The question is which of 8 crystals that contain scandium has a formation energy of -0.673 eV/atom, within 0.030 eV/atom. The formation energy is calculated with r2SCAN in VASP, one candidate at a time.

Previous calculations have already provided the mean nearest-neighbour distance of all candidates, as shown here:

| candidate | mean nearest-neighbour distance (Å) |
|---|---|
| ScAl2GaSb4 (Cm) | 2.6927 |
| ScNi2 (cubic Laves) | 2.5628 |
| ScAl4Ga2InP8 (Pm) | 2.3838 |
| ScBN2 (P3m1) | 1.6918 |
| ScAl3Ga2N6 (C2/m) | 2.0340 |
| ScAl4Ga3N8 (Cm) | 1.9101 |
| ScAgSi (P-62m) | 2.6657 |
| ScNbO4 (P-4m2) | 2.0102 |

Earlier results for crystals that contain scandium show that those with a larger mean nearest-neighbour distance mostly have a higher formation energy. That is a useful guide when choosing the next candidate.

Starting with ScNbO4, the result is -3.271 eV/atom.

That is too low, so the next candidate should have a larger mean nearest-neighbour distance: ScAl2GaSb4, with 2.6927 Å. It gives -0.298 eV/atom.

The linear estimate through the last two runs is a mean nearest-neighbour distance near 2.6066 Å. The best match left is ScNi2, with 2.5628 Å, giving -0.496 eV/atom.

Fitting a straight line to the last two results gives a mean nearest-neighbour distance of about 2.4467 Å. The remaining candidate closest to that is ScAl4Ga2InP8 (2.3838 Å), and it comes out at -0.662 eV/atom.

So this crystal is the one, found after four runs.